We sought to identify which of 12 crystals that contain antimony has an effective electron mass of 0.755 mₑ, to within 0.030 mₑ, by calculating the effective electron mass of one candidate at a time with LDA in VASP.

Earlier calculations provide the band gap of each candidate. These are collected in the following table.

```
candidate           band gap (eV)
SbPO5 (C2/c)                  3.0
Al2SbAs (Pmn2_1)              0.7
GaAlSb2 (Ima2)                0.4
Cs2Hg2Sb2SeS5 (Cm)            1.1
KMgSb (P4/nmm)                1.3
Al2SbAs (R3m)                 0.4
Ga4Sb2AsP (I-4)               0.6
Al6Sb2As3P (Pmm2)             0.8
Li2TaSbO6 (R3)                3.2
Na3TaSb2O9 (P-3m1)            1.9
Li2NbSbO6 (R-3)               2.9
LiZnSb (P6_3mc)               0.5
```

In previous work on crystals that contain antimony, crystals with a larger band gap were found for the most part to have a larger effective electron mass. This observation informed the order in which candidates were examined. Ga4Sb2AsP was calculated first, with an effective electron mass of 0.036 mₑ. The result lies below the target. The next candidate, SbPO5, has a larger band gap (3.0 eV) and gave 0.666 mₑ. With the result below the target, the search moved to Li2TaSbO6, whose band gap is larger at 3.2 eV, and obtained 0.736 mₑ. This crystal thus satisfies the target of 0.755 mₑ and concludes the search.